# Candidates among crystals that contain lithium for a specified density of states near the Fermi level

Which of 8 crystals that contain lithium has a density of states near the Fermi level of 0.19 states/eV per atom, within 0.01 states/eV per atom? I calculate the density of states near the Fermi level one candidate at a time with optB88-vdW in CP2K. Structures had been relaxed with PBEsol prior to these runs. Known values of the mean atomic mass for the candidates:

| candidate | structure | mean atomic mass (u) |
|---|---|---|
| Sr4LiMg | I422 | 63.6 |
| LiGa2Ir | Heusler | 84.7 |
| LiMgPt4 | P-6 | 135.3 |
| LiAl2Ir | Heusler | 63.3 |
| Li2GaPt | F-43m | 69.7 |
| Li3Al2 | R-3m | 15.0 |
| LiAl2Pd | Heusler | 41.8 |
| LiC6 | P6/mmm | 11.3 |

Within crystals that contain lithium, earlier results link a higher mean atomic mass to a higher density of states near the Fermi level in most cases. I let this steer the search.

1. The search begins with LiC6, with a density of states near the Fermi level of 0.16 states/eV per atom.
2. That is too low, so I turn to a crystal with a higher mean atomic mass: Li3Al2, at 15.0 u. It gives 0.19 states/eV per atom.

This crystal fits the requirement. Search complete.